At which share of Si replaced by Ge does the bulk modulus of Si (diamond) come to 87.22 GPa, within 2.00 GPa? Calculations with PET-OMat-S in UPET 0.3.1 give the answer. Calculations are available only at the following settings: 0, 25, 50, 87.5 and 100 %.

We start at 100 %, which gives 55.56 GPa. With the first run at the edge of the range and its value too low, there is just one direction left. We continue with 87.5 % and obtain 58.18 GPa.

The last step went the right way but not far enough, so the next run is at 25 %, further on. It gives 79.98 GPa. The last two runs, joined by a straight line, point to about 4 %. The nearest available setting is 0 %. It gives 86.53 GPa. With this result the target of 87.22 GPa is met, and the search ends.